## Which biaxial strain in the (100) plane gives Al3InPd2 (Fmm2) the wanted volume per atom

This exercise finds the biaxial strain in the (100) plane giving Al3InPd2 (Fmm2) a volume per atom of 16.976 Å³, within 0.050 Å³. All runs are MACE-MPA-0 calculations in MACE 0.3.16. Only the settings -2, -1, 0, +1 and +2 % are available for runs.

We start at 0 % and obtain 17.222 Å³.

So far the result is too high. We know that stretching a crystal usually gives it more volume. This points to −1 % as the next setting, which gives 17.002 Å³.

The value is close enough to the target, so the search ends after two runs.